The aim of this search is the pressure that brings the density of states near the Fermi level of Mn3AlC (Pm-3m) to 0.756 states/eV per atom within 0.004 states/eV per atom. All runs use PBE in Quantum ESPRESSO. I can only run calculations at the following settings: 0, 2.5, 5 and 10 GPa.

My first calculation was at 0 GPa. The result is 0.783 states/eV per atom. Since the first value, taken at one end of the available settings, was too high, the remaining candidates all lie on a single side. Next comes 5 GPa, and it gives 0.732 states/eV per atom. A straight line through the last two runs reaches the target at about 2.6 GPa. The nearest available setting is 2.5 GPa, which gives 0.754 states/eV per atom. That is close enough to the target of 0.756 states/eV per atom, and the search ends here.